Tuning the minimum direct gap of Mg2FeH6 (Fm-3m) through the pressure

The question addressed by these PBEsol calculations in Quantum ESPRESSO is at which pressure the minimum direct gap of Mg2FeH6 (Fm-3m) equals 1.945 eV, within a tolerance of 0.007 eV. Runs can be performed at 0, 5, 10 and 20 GPa, and at no settings in between.

At 0 GPa, the first calculation gives a value of 1.809 eV. The opening run sat at one end of the available settings, and the value it produced was too low. The remaining candidates all lie on one side, so 5 GPa comes next. Its result is 1.847 eV.

A straight line through the last two runs reaches the target at about 17.9 GPa. The nearest available setting is 20 GPa, which gives 1.941 eV. Since this falls within the tolerance, the search is finished.